Goal: find the biaxial strain in the (001) plane at which the mean nearest-neighbour distance of GaCuS2 (I-42d) reaches 2.2985 Å, within 0.0010 Å. Calculations with r2SCAN in the unnamed plane-wave code are used to answer this. Runs can be done at -1.5, -0.75, 0, +0.75 and +1.5 % only.

First run at −1.5 %: 2.2829 Å. Because stretching a crystal usually moves its atoms apart, a value that is too low means stepping toward 0 %. Result: 2.2940 Å. Fitting a straight line to the last pair of runs points to about +0.61 %. At +0.75 %, the nearest setting on offer, the result is 2.2982 Å. That is within tolerance, so the search stops here.